Selection from crystals that contain tin by Debye temperature

Using MACE 0.3.16 with MACE-MPA-0, the Debye temperature was computed candidate by candidate to find which of 12 crystals that contain tin comes to 263 K within 10 K.

Earlier calculations provide the volume per atom of each candidate, as given in the table below.

| candidate | structure | volume per atom (Å³) |
|---|---|---|
| Nb6InSn | Pm-3 | 19.03 |
| Li2LaSn | Heusler | 21.46 |
| Nb6ZnSn | Pm-3 | 18.21 |
| SnSO | Imma | 19.07 |
| In3AuSn | Cm | 25.49 |
| Si2Ge5Sn3 | R3m | 25.90 |
| HfAg5Sn2 | Pmm2 | 19.67 |
| Si6SnC | P-42m | 18.77 |
| Si8Ge3Sn | P3m1 | 22.30 |
| InCu9SnSb | P4mm | 14.54 |
| FeRu2Sn | Heusler | 15.20 |
| SrTi2SnO6 | Fm-3m | 12.28 |

Among crystals that contain tin, a larger volume per atom has mostly gone with a lower Debye temperature in earlier results, and the choice of candidates follows this trend.

1. To begin, SrTi2SnO6 is taken, giving a Debye temperature of 609 K.
2. The value lies above the target. The search therefore moves to Si8Ge3Sn, whose volume per atom of 22.30 Å³ is larger, and obtains 404 K.
3. As the value is above the target, Si2Ge5Sn3 is chosen next for its larger volume per atom of 25.90 Å³, and it gives 257 K.

This matches 263 K within the tolerance, and the search ends with this crystal.